Target volume per atom in crystals of space group I4/mmm

The volume per atom of 13 crystals of space group I4/mmm is calculated one by one with rev-vdW-DF2 (VASP) until one reaches 18.0 Å³ within 0.7 Å³.

Mean atomic mass is available for every candidate:

| candidate | mean atomic mass (u) |
|---|---|
| WAs2 | 111.23 |
| LuCu2Si2 | 71.65 |
| CaCu2Si2 | 44.67 |
| Hf2Te2C | 124.84 |
| Ni3CuO4 | 37.95 |
| LaNi2As2 | 81.23 |
| SiGe2 | 57.78 |
| LiI | 66.92 |
| TaGa2Ni | 94.77 |
| Zr3CN2 | 52.28 |
| Ti2Te2C | 72.59 |
| Zr2Te2C | 89.93 |
| HgBr | 140.25 |

Among crystals of space group I4/mmm, those with a higher mean atomic mass have mostly had a larger volume per atom in earlier results, so the search uses mean atomic mass as a guide.

The first candidate, Hf2Te2C, gives 25.5 Å³. Above target, so lower mean atomic mass next: Zr2Te2C, mean atomic mass 89.93 u, gives 26.1 Å³. Away from the target with Zr2Te2C, contrary to what mean atomic mass suggested. Continuing the search. Since the value is too high, the search moves to a lower mean atomic mass. The choice is Zr3CN2 (52.28 u), which gives 12.3 Å³. Linear estimate puts the mean atomic mass at about 67.83 u, so LiI (66.92 u) is next. It gives 31.4 Å³. A line through the last two points gives mean atomic mass near 56.65 u. SiGe2, at 57.78 u, is nearest. Result 18.6 Å³. This crystal fits. No further candidates checked.